We search among 9 crystals of four elements for one with a bulk modulus of 69 GPa within 2 GPa, computing one candidate at a time with PET-OMat-S+D3(BJ) in UPET.

The following table gives the volume per atom of the candidates, as obtained in earlier calculations.

| candidate | structure | volume per atom (Å³) |
|---|---|---|
| ScAlGa2N4 | Pm | 11.9 |
| Ti4BrN4Cl3 | Fmm2 | 16.9 |
| Ga2In4TeSe5 | Cm | 28.6 |
| ZrHf2Se2S4 | P3m1 | 22.5 |
| WMo2Te3Se3 | Cm | 21.8 |
| VReMo2S8 | Imm2 | 17.2 |
| MgZn4Se4S | R3m | 22.6 |
| InBAsN | Amm2 | 19.6 |
| BiSb3S4Br4 | Pm | 26.3 |

Among crystals of four elements, a larger volume per atom has mostly gone together with a lower bulk modulus in earlier results, and the search makes use of this.

The search opens with MgZn4Se4S. Its bulk modulus is 61 GPa. This is too low, so we take a crystal with a smaller volume per atom next: WMo2Te3Se3, whose volume per atom is 21.8 Å³. It gives 51 GPa. For WMo2Te3Se3 the value moves the wrong way. The volume per atom guides the search only in part, and we continue. Since the result is too low, we go to a smaller volume per atom: InBAsN, at 19.6 Å³, gives 68 GPa. This crystal matches the target of 69 GPa, and the search stops after three runs.